## Films that contain silicon: search for a prescribed ionisation energy

The aim is to identify which of 12 films that contain silicon has an ionisation energy of 5.10 eV, within 0.09 eV. The ionisation energy is calculated for one candidate at a time, using LDA in the unnamed plane-wave code. For all candidates, the band gap has already been calculated. The values are collected below.

| candidate | crystal structure | film | band gap (eV) |
|---|---|---|---|
| Si3Ge3Sn2C2(11-20) | R3m | 3.7 Å | 0.2 |
| Si2Ge3Sn(11-20) | P3m1 | 6.0 Å, H-capped | 1.4 |
| SiGe3(11-20) | R3m | 7.9 Å, H-capped | 1.1 |
| SiSn2C(11-20) | R3m | 3.8 Å | 0.3 |
| SiS2(110) | I-42d | 17.1 Å | 2.2 |
| MgSiO3(11-20) | R-3 | 4.7 Å | 3.9 |
| Si3Ge2(001) | C2/m | 10.7 Å, H-capped | 1.1 |
| Si2Ge3C(100) | Imm2 | 3.6 Å | 0.8 |
| ZrSi3O8(010) | Cmmm | 9.4 Å | 2.2 |
| Si3GeSnC3(11-20) | P3m1 | 6.7 Å | 0.4 |
| SiGe(11-20) | P3m1 | 4.0 Å, H-capped | 2.0 |
| Si4Ge3C(010) | Cm | 3.7 Å | 0.7 |

For films that contain silicon, previous results indicate that the ionisation energy is mostly higher where the band gap is larger. The next candidate is chosen on this basis.

The first calculation is carried out for SiGe3(11-20) and yields an ionisation energy of 4.58 eV. Since the result falls short of the target, the next candidate should have a larger band gap. SiGe(11-20), at 2.0 eV, is selected and yields 5.09 eV. At 5.09 eV, the value for SiGe(11-20) is sufficiently close to 5.10 eV, completing the search after two runs.